**Selecting from films with (110) faces that contain palladium by their maximum atomic spin moment**

Among 11 films with (110) faces that contain palladium, which one reaches a maximum atomic spin moment of 3.76 μB within 0.07 μB? The maximum atomic spin moment is calculated for a single candidate at a time, using PBEsol in Quantum ESPRESSO 7.5.

Before starting, we gather the densities of states near the Fermi level of the candidates from earlier calculations, as shown in the table below.

```
candidate	crystal structure	film	DOS within 0.2 eV of the Fermi level (states/eV per atom)
Fe2PdPt(110)	Pmmm	6.5 Å	0.9
Ni3Pd(110)	Pmmm	6.2 Å	1.8
Co2NiPd(110)	Pmmm	8.3 Å	1.2
Fe2PdRu(110)	P4/mmm	8.4 Å	1.4
MnFeNiPd(110)	P4mm	7.6 Å	0.8
FePd(110)	P4/mmm	5.7 Å	1.0
MnCoNiPd(110)	Pmm2	6.4 Å	0.9
Co5Pd2(110)	–	9 Å, Pd at the surface	1.1
CoNi2Pd2(110)	I4mm	3.7 Å	1.5
Co3Pd2(110)	I4/mmm	3.7 Å	1.3
Co3PdPt2(110)	–	11 Å, Pd at the surface	1.3
```

For films with (110) faces that contain palladium, earlier results suggest that the maximum atomic spin moment is mostly smaller where the density of states near the Fermi level is higher. We let this guide the search.

We start with CoNi2Pd2(110), which gives 2.04 μB. To bring the result up, we choose MnCoNiPd(110), whose density of states near the Fermi level is lower at 0.9 states/eV per atom. The calculation gives 3.61 μB. Going by a linear estimate through the last two results, the target lies at a density of states near the Fermi level near 0.8 states/eV per atom. Among the remaining crystals, MnFeNiPd(110) is closest with 0.8 states/eV per atom, and it gives 3.80 μB. Its value matches the target of 3.76 μB within the tolerance, so this is the crystal the search was meant to find.